The task is to find, among 13 crystals that contain gallium, one whose Debye temperature is 481.08 K within 20.00 K. Calculations use HSE06 in VASP, one crystal at a time. For each candidate, the mean nearest-neighbour distance from earlier calculations is as follows.

```
candidate   structure  mean nearest-neighbour distance (Å)
GaInP2           P3m1                                2.414
Al4GaAs3P2      I-4m2                                2.414
Al4GaAs3N2      I-4m2                                2.212
GaN          wurtzite                                1.946
GaBiTeO6         P312                                1.978
Al2GaAg3S6       P31m                                2.414
GaAgSe2         I-42d                                2.484
Ga2CuAgSe4        I-4                                2.454
GaP          wurtzite                                2.360
MgGa2O4        spinel                                1.978
GaAlN2           P3m1                                1.902
AgGaS2           P3m1                                2.445
GaBiSO6          P312                                1.777
```

Earlier results show a pattern for crystals that contain gallium. Those with a larger mean nearest-neighbour distance mostly have a lower Debye temperature, which guides the next pick.

Al4GaAs3P2 is run first and yields 437.00 K. Too low. Next comes GaP, with a smaller mean nearest-neighbour distance of 2.360 Å, giving 450.43 K. A linear estimate gives a mean nearest-neighbour distance of about 2.237 Å. The closest remaining candidate is Al4GaAs3N2, at 2.212 Å, with 481.39 K. This is the crystal that was sought, and the search ends.